The target was a band gap of 0.91 eV, within 0.09 eV, and the candidates were 12 crystals that contain selenium. I calculated them one at a time with HSEsol in the unnamed code. All structures had been relaxed with PBEsol first, and the calculations here were done on those. For every candidate the mean atomic mass was already available, as listed below.

\begin{tabular}{lrr}
\hline
candidate & structure & mean atomic mass (u) \\
\hline
Zn3Be2SeS4 & R3m & 42.1 \\
Zn5CdTe3Se3 & P3m1 & 88.3 \\
ScAlGa4In2Se12 & P1 & 76.4 \\
Cd4Te2SeS & P2/m & 102.0 \\
GaCuSe2 & I-42d & 72.8 \\
CdSe & wurtzite & 95.7 \\
Cd6Te3Se2S & P31m & 103.9 \\
Mg4Se3S & R3m & 45.8 \\
VSe & Cmcm & 65.0 \\
AlCuSe2 & R-3m & 62.1 \\
Mg3Zn2CdSe6 & P31m & 65.8 \\
Mg3Cd3SeS5 & Pmm2 & 54.1 \\
\hline
\end{tabular}

I relied on a trend seen in earlier results for crystals that contain selenium: a higher mean atomic mass mostly came with a smaller band gap.

The first candidate was CdSe, and its band gap came out as 1.48 eV.

That was too high, so I took a crystal with a higher mean atomic mass next: Cd6Te3Se2S, with a mean atomic mass of 103.9 u. It gave 0.94 eV.

The result was within the tolerance, so the search among the crystals ended here after two runs.